At which biaxial strain in the (001) plane does the density of Ti8Al4CN3 (P2/m) reach 4.28 g/cm³, within 0.01 g/cm³? We answer this with PET-OMAD-S calculations in UPET. Keep in mind that runs can be done at 0, +1, +2 and +3 % and nowhere in between.

Start with 0 %: the result is 4.34 g/cm³. The current value is too high. Since stretching a crystal usually lowers its density, we choose +1 %, and the result is 4.28 g/cm³. That is close enough to the target of 4.28 g/cm³, and we are done after two runs.